### Which of the crystals of space group I-42d has the wanted minimum direct gap

We look for a crystal among 9 crystals of space group I-42d with a minimum direct gap of 2.11 eV, to within 0.30 eV. Each candidate is calculated separately, using PBE0@PBE in GPAW. We did not relax the structures with the same method: that step was done with r2SCAN. For every candidate, the mean atomic mass is known beforehand and given below.

```
candidate	mean atomic mass (u)
SiO2	20.03
MgGeAs2	61.69
LiInSe2	69.93
SnO2	50.24
GeO2	34.88
Si2GeC	35.20
CO2	14.67
ZnGeP2	49.99
InAlN2	42.45
```

To choose the next candidate, the workflow relies on earlier results for crystals of space group I-42d: in these, a higher mean atomic mass mostly comes with a smaller minimum direct gap.

First up is SiO2, with a result of 8.49 eV.

That is too high, so the next candidate has a higher mean atomic mass: SnO2, with 50.24 u. It gives 4.68 eV.

The target lies below this result, so the search continues with MgGeAs2, which has a higher mean atomic mass of 61.69 u. It yields 2.04 eV.

This crystal therefore meets the target of 2.11 eV, and the search is complete after three runs.